Target: a work function of 3.887 eV for FeCo (CsCl type), within 0.020 eV. The setting varied is thickness of a film with (110) faces, and the work function is calculated with PBE using GPAW 26.7.0. Runs are available only at 4, 6, 8 and 10.1 Å.

A first calculation at 10.1 Å returns 4.081 eV. Run one was made at the end of the range and returned too high a value. That leaves settings on one side only. 8 Å comes next and gives 4.026 eV. Right direction, but short of the target. Going on to 4 Å gives 3.591 eV. Since the results at 4 Å and 8 Å bracket the target, the next run is at 6 Å, which lies between them. Result: 3.881 eV. Since this is within tolerance, the search ends after four runs.